Calculations with Buckingham in LAMMPS were used to determine at which strain along [001] under uniaxial stress the uniaxial stress of TiO2 (Pbcn) comes to 2.594 GPa, within 0.300 GPa. Runs are available at -1, -0.5, +0.5 and +1 % and at no other settings, which means the setting in question can only be one of these.

The first run, at +0.5 %, gives 1.369 GPa.
It is known that more stretching needs more tensile stress. With the current value too low, this pointed the search toward +1 %, and the run there gave 2.722 GPa.
The result is within the tolerance of the target, which concludes the search.